We want the strain along [100] under uniaxial stress at which TiWSi4 (Amm2) has a volume per atom of 13.69 Å³, to within 0.01 Å³, and we find it with PET-MAD-S 1.6 calculations in UPET 0.3.1. The choice is limited to the settings that can actually be calculated, namely -2, -1, 0, +1 and +2 %.

We start at 0 % and get 13.75 Å³. The value so far is too high. Since stretching a crystal usually gives it more volume, the next setting to try is -1 %, which gives 13.72 Å³. A straight line through the last two runs reaches the target at about -2.0 %. The nearest available setting is -2 %, which gives 13.69 Å³. That is within the tolerance, so the search ends here after three runs.